Adjusting the share of Au replaced by Co to set the net spin moment per atom of Au (fcc)

We want to find the share of Au replaced by Co at which Au (fcc) has a net spin moment per atom of 0.505 μB, give or take 0.070 μB. The runs use LAK in VASP. All structures used here were first relaxed with PBEsol. The choice is limited to 25, 50, 75 and 100 %. Runs at other settings are not possible.

We start at 75 % and obtain 1.439 μB.

Too high so far. We need a second point to see the trend, and a run at 25 % gives 0.494 μB.

The search stops at 25 %, where the result of 0.494 μB meets the target. It took two runs in all.